To find the biaxial strain in the (11-20) plane giving Al2PN (R3m) a volume per atom of 15.00 Å³ (tolerance 0.03 Å³), a series of PET-OMat-S+D3(BJ) calculations was run in UPET 0.3.1. Permitted settings for the runs: -1, 0, +1 and +2 %.

The search starts at +2 %, with a result of 15.18 Å³. The current result is too high. Since stretching a crystal usually gives it more volume, the next run uses +1 %, on the side this indicates. It gives 14.99 Å³. This meets the target of 15.00 Å³ within the tolerance, and the search stops here.